### Al6AsP5 (P-4m2): pressure required for a given volume per atom

We look for the pressure at which Al6AsP5 (P-4m2) has a volume per atom of 20.4 Å³, within 0.1 Å³. The runs use PBE in GPAW. The calculations are restricted to the settings 0, 1, 2, 3 and 4 GPa.

A first calculation at 1 GPa returns 21.1 Å³. The last result is too high, and pressure lowers the volume per atom. Accordingly, 2 GPa is tried next. It yields 20.8 Å³. Fitting a straight line to the last two runs gives roughly 3.3 GPa. The closest setting is 3 GPa, where the value is 20.6 Å³. A straight line through the last two runs reaches the target at about 4.0 GPa. The nearest available setting is 4 GPa, which gives 20.4 Å³. This meets the target 20.4 Å³ within the tolerance. The search ends, having taken four runs.